Problem: at which strain along [11-20] under uniaxial stress does the band gap of ScGa2N3 (P6_3mc) reach 2.09 eV, to within 0.01 eV? We answer this with PBE calculations in VASP. Keep in mind that calculations are available only at 0, +0.8, +1.6 and +2.4 %, so the answer has to be one of these settings.

We start at +1.6 % and obtain 1.99 eV. The result falls short of the target. A second point is needed to see the trend, and at +2.4 % we find 1.94 eV. A linear estimate from the last two points puts the target near 0.00 %. We take the closest setting, 0 %, and obtain 2.08 eV. This is within the tolerance, so the search stops here.